### Tuning the lattice parameter a of Al2SbAs (P3m1) by share of As replaced by P

Task: find the share of As replaced by P at which the lattice parameter a of Al2SbAs (P3m1) reaches 4.184 Å, within 0.004 Å. Calculations with PBE in the unnamed code answer this. Runs are possible only at 0, 33.3, 66.7 and 100 %.

A first calculation at 100 % returns 4.129 Å. Already at an end of the range, the first run gave a value that is too low. That leaves settings on one side only. Next is 33.3 %, which gives 4.186 Å. This lies within the tolerance. Done in two runs.